Goal: find the pressure at which the density of NaBi (P4/mmm) reaches 6.90 g/cm³, within 0.01 g/cm³. We run r2SCAN calculations in GPAW. The setup allows runs at 0, 0.5, 1 and 1.5 GPa and at no other settings.

Starting point 1.5 GPa. Result: 7.10 g/cm³. So far the value is too high, and pressure raises the density. This points to 1 GPa as the next setting. It gives 7.00 g/cm³. Drawing a straight line through the last two points puts the target near 0.50 GPa. At 0.5 GPa, the nearest option, we obtain 6.90 g/cm³. That is within the tolerance. The search takes three runs in total.